Calculations with PBE (unnamed code) were used to establish which pressure brings the minimum direct gap of Sc3AlGa2N6 (Cm) to 2.067 eV, with a tolerance of 0.007 eV. Runs are restricted to 0, 4, 8, 12 and 16 GPa.

A value of 2.430 eV is obtained in the first run, at 0 GPa.

The first run was made at one end of the available range, and its result was too high. Only settings on one side of it therefore remain, and the next run uses 8 GPa, which gives 2.089 eV.

Moving in the same direction but further, to 12 GPa, yields 2.087 eV.

Since the previous step helped but fell short, 16 GPa is tried next and gives 2.069 eV.

Since this is within the tolerance, no further runs are needed, and the search is complete after four runs.